At which biaxial strain in the (100) plane does the volume per atom of FeCo2Ni4Au (Pmm2) reach 12.199 Å³, within 0.020 Å³? We answer this with MACE-MPA-0 calculations in MACE 0.3.16. The available runs cover -2, -1, 0, +1 and +2 % and no other settings.

Starting from −1 %, the calculation returns 11.925 Å³. The current result is too low, and stretching a crystal usually gives it more volume. The search accordingly continues with 0 % and obtains 12.032 Å³. A linear estimate from the last two runs puts the target near +1.6 %. We run at +2 %, the closest available setting, and obtain 12.211 Å³. The result is close enough to 12.199 Å³, and no further runs are needed.

The runs from this report are summarised below in the order they were made.

```json
[
  {"strain (%)": -1, "volume per atom (Å³)": 11.925},
  {"strain (%)": 0, "volume per atom (Å³)": 12.032},
  {"strain (%)": 2, "volume per atom (Å³)": 12.211}
]
```